# Selecting from crystals of space group P4/mmm by density of states near the Fermi level

Among 10 crystals of space group P4/mmm, we seek one whose density of states near the Fermi level is 0.209 states/eV per atom, to within 0.008 states/eV per atom. Runs in CP2K with revPBE+D3(BJ) give the density of states near the Fermi level candidate by candidate.

For every candidate, the mean atomic mass is known in advance:

| candidate | mean atomic mass (u) |
|---|---|
| AgBiSe2 | 119 |
| InPbS2 | 97 |
| InPbTe2 | 144 |
| MgHgS2 | 72 |
| Ba2SbI | 131 |
| MgSnS2 | 52 |
| Cs2LiAsBr6 | 83 |
| ZnAg | 87 |
| InPbO2 | 89 |
| InPbSe2 | 120 |

In crystals of space group P4/mmm, a higher mean atomic mass usually comes with a higher density of states near the Fermi level, according to earlier results. The search relies on this.

The search begins with InPbTe2, whose density of states near the Fermi level is 0.401 states/eV per atom. That is too high, so the next candidate has a lower mean atomic mass: InPbO2, at 89 u. It gives 0.301 states/eV per atom. The result exceeds the target. We move to a lower mean atomic mass and pick MgSnS2 (52 u), which gives 0.059 states/eV per atom. By a straight line through the last two results, the target lies near a mean atomic mass of 75 u. Closest among those left is MgHgS2 with 72 u, and it gives 0.211 states/eV per atom. This is the crystal sought. The search takes four runs in all.